Identification of a crystal with a prescribed mean nearest-neighbour distance among crystals of three elements

A mean nearest-neighbour distance of 2.76 Å, within 0.04 Å, is sought among 14 crystals of three elements. For this purpose, the candidates are calculated individually with UPET at the PET-OMAD-S level. For all candidates, the mean atomic mass is available beforehand. The values are listed below.

\begin{tabular}{lr}
\hline
candidate & mean atomic mass (u) \\
\hline
La2PbS4 (I-42d) & 88 \\
HfNbB4 (P6/mmm) & 52 \\
NaAg3Cl4 (Pm-3m) & 61 \\
Lu2MgS4 (spinel) & 72 \\
Mg2ZnS3 (I-4m2) & 35 \\
Ag3PdSn4 (P2/m) & 113 \\
Hf3Si3N8 (R3) & 52 \\
TaNbSi (Fmmm) & 101 \\
Ca2Au2Pb (P4/mbm) & 136 \\
CsBrF (I4/mmm) & 77 \\
Zr3WSi2 (Fmm2) & 86 \\
PdPtGe2 (Pmc2\_1) & 112 \\
ScGaN2 (Cm) & 36 \\
Au4S3O3 (C2) & 93 \\
\hline
\end{tabular}

For crystals of three elements, a higher mean atomic mass has been found in earlier results to go mostly with a larger mean nearest-neighbour distance, and the selection was guided accordingly.

The first candidate is TaNbSi, for which a mean nearest-neighbour distance of 2.60 Å is obtained. A crystal with a higher mean atomic mass is required because the result lies below the target. Ag3PdSn4, with a mean atomic mass of 113 u, is calculated next and gives 2.75 Å. As this value lies within the tolerance of the target, the search among the crystals was concluded with this candidate.